# Choosing the share of S replaced by Se for a set Debye temperature in ZnCd4S5 (Cm)

This search looks for the share of S replaced by Se that gives ZnCd4S5 (Cm) a Debye temperature of 313.35 K ± 3.00 K. The runs are made with Stillinger-Weber in LAMMPS. Results can be obtained at 0, 20, 60, 80 and 100 % only.

The search begins at 0 %, which gives 322.06 K. The first run used a setting at one end of the range. Its value was too high. Only settings on one side remain. The next run uses 60 %. It gives 288.09 K. A linear estimate from the last two runs puts the target at about 15 %. The closest setting on offer is 20 %. It gives 305.49 K. No setting meets the target. The target 313.35 K falls between the results for 0 % and 20 %, which are neighbours. Both miss the tolerance. The nearer one is 20 %, at 305.49 K. Linear interpolation gives about 11 %.